The question is at which pressure the density of CsPbBr2Cl (P4/mmm) reaches 4.87 g/cm³, within 0.02 g/cm³. Calculations with WC in SIESTA 5.4.2 provide the answer. Only the settings 0, 0.5, 1, 1.5 and 2 GPa can be examined, as the runs are restricted to these values.

The first calculation, at 1 GPa, gives 4.70 g/cm³. It is known that pressure raises the density. As the result so far was too low, the search continued with 1.5 GPa, yielding 4.78 g/cm³. According to a linear estimate from the last two runs, the target lies near 2.06 GPa. At 2 GPa, the nearest setting available, the calculation yields 4.86 g/cm³. This is close enough to the target of 4.87 g/cm³, and the search ended after three runs.